For Ba2TaBiO6 (Fm-3m), find the strain along [001] under uniaxial stress at which the transverse strain comes to 0.42 % within 0.04 %. Each run is a calculation with PET-OMat-S in UPET. Results can be obtained for -2, -1, +1 and +2 %, and for no other settings.

Run one is made at +1 % and gives -0.21 %. Here the value is too low. It is known that a crystal that is stretched in one direction usually shrinks across it, so -1 % is chosen next. The run gives 0.22 %. The straight line through the last two points meets the target near -1.9 %. Next, then, is -2 %, with 0.44 %. This is within the tolerance, so the search ends here.